This brief searches 11 crystals that contain lanthanum for a volume per atom of 15.4 Å³ within 0.7 Å³. Candidates are calculated one by one with PET-OMat-S in UPET.

The mean atomic mass of each candidate is already known and is listed below.

```
candidate         structure  mean atomic mass (u)
LaInRh2Sb              I4mm                 116.3
La4FeCuO8              Cmmm                  57.4
KLaFeBiO6             F-43m                  53.9
La3ZnTl2              P-3m1                 148.5
LaFeTe3    cubic perovskite                 115.5
LiLaV2O7              I-4m2                  32.7
La2YTaO7               Cmmm                  60.0
LaCu2Si                R-3m                  73.5
LaHf3Bi5              P-62m                 191.0
La2TiFeO6             Fm-3m                  47.8
La2AlPt3               R-3m                 148.3
```

For crystals that contain lanthanum, earlier data link a higher mean atomic mass to a larger volume per atom in most cases, and this steers the selection.

The search starts with LiLaV2O7, which gives 12.2 Å³.

The result falls short, so a higher mean atomic mass is tried: KLaFeBiO6, at 53.9 u, gives 13.7 Å³.

A linear estimate from the last two results places the target near a mean atomic mass of 77.9 u. The closest remaining candidate is LaCu2Si, at 73.5 u, which gives 18.6 Å³.

Drawing a straight line through the last two points gives a mean atomic mass of roughly 60.7 u. Nearest among the rest is La2YTaO7 (60.0 u), yielding 15.0 Å³.

Close enough to 15.4 Å³, so this crystal is the one looked for.